# The volume per atom of SiGe5N8 (R-3m) as a function of the biaxial strain in the (0001) plane

At which biaxial strain in the (0001) plane does the volume per atom of SiGe5N8 (R-3m) reach 9.704 Å³, within 0.050 Å³? We answer this with a series of PBE calculations in Quantum ESPRESSO. Only the settings -3, -1.5, 0, +1.5 and +3 % were available for the calculations, and any answer must be drawn from them.

Starting at 0 %, the calculation returns 9.936 Å³.

The value so far was too high. Because stretching a crystal usually gives it more volume, the next run used -1.5 %, which gave 9.673 Å³.

That is close enough to the target of 9.704 Å³, and the search is complete after two runs.